## Screening crystals that contain silver for a wanted formation energy

Out of 10 crystals that contain silver, we want the one with a formation energy of -0.420 eV/atom within 0.070 eV/atom. The formation energy comes from MS-PBEl calculations in VASP 6.6.1, done candidate by candidate.

From earlier calculations we already know the mean nearest-neighbour distance of every candidate. Here they are:

```
candidate      structure  mean nearest-neighbour distance (Å)
InAg3             I4/mmm                               2.9458
AgSnBO4              I-4                               1.6831
YAgO2           P6_3/mmc                               2.1167
AgSiBO4              I-4                               1.6376
Ga2CuAgSe4           I-4                               2.4643
Sr2AgAuO4           C2/m                               2.1816
Ga2CuAgTe2Se2         C2                               2.5201
AgGeBO4              I-4                               1.6540
AlGa2Ag3O6          C2/m                               1.9920
AgPbBO4              I-4                               1.6973
```

Earlier results for crystals that contain silver show that those with a larger mean nearest-neighbour distance mostly have a higher formation energy. We use this to guide the choice among the candidates.

Our first calculation is for Ga2CuAgTe2Se2: -0.320 eV/atom. To bring the value down we choose a smaller mean nearest-neighbour distance: Ga2CuAgSe4 has 2.4643 Å and gives -0.403 eV/atom. This is within the tolerance, so the search ends with this crystal after two runs.